### Density of Y6ScInN8 (C2/m) as a function of strain along [100] under uniaxial stress

Question: at which strain along [100] under uniaxial stress does the density of Y6ScInN8 (C2/m) reach 5.745 g/cm³, within 0.006 g/cm³? Calculations with SevenNet-0 in SevenNet answer it. The calculations can be done at 0, +1.5, +3 and +4.5 % and at no other setting.

The first run is at +3 %. It gives 5.785 g/cm³. Because stretching a crystal usually lowers its density and the current value is too high, the next setting to try is +4.5 %. This yields 5.742 g/cm³. That meets the tolerance, and the search stops after two runs. For exactly 5.745 g/cm³, interpolation gives about +4.40 %.